Screening films that contain germanium for a given electron affinity

Which of the 12 films that contain germanium has an electron affinity within 0.070 eV of 4.090 eV? I calculated the candidates in turn with PBE, using GPAW.

From earlier calculations, the mean nearest-neighbour distance is already available for all candidates:

```
candidate,crystal structure,film,mean nearest-neighbour distance (Å)
Si2Ge2SnC(010),Cm,7.4 Å,2.1017
Si2GeSnC2(11-20),P3m1,7.1 Å,1.9862
Si6GeC(010),Cm,7.4 Å,2.1173
CsGeBr2Cl(010),Cm,4.0 Å,2.6859
Li2MgGe2Sn(11-20),R3m,4.5 Å,2.6819
Ge2TeS(010),Cm,12.1 Å,2.5284
Ge2SnTeSe2(11-20),P3m1,8.3 Å,2.6774
GeSnO4(100),I-4m2,5.9 Å,1.9052
SnGeSiC(11-20),P3m1,3.7 Å,2.0077
Mg2GeSe3(11-20),P-3m1,3.9 Å,2.5371
In2Ge2O7(110),C2/m,16.0 Å,1.8517
GeTe(11-20),R3m,10.6 Å,2.7331
```

For films that contain germanium, previous results indicate that the mean nearest-neighbour distance and the electron affinity tend to move in opposite directions: where the mean nearest-neighbour distance is larger, the electron affinity is mostly smaller. This informs the order of candidates.

1. The first candidate is Li2MgGe2Sn(11-20), with a calculated electron affinity of 3.526 eV.
2. That is too low, so the next candidate should have a smaller mean nearest-neighbour distance: Ge2TeS(010), at 2.5284 Å. It gave 4.046 eV.

This crystal is therefore the one that was sought.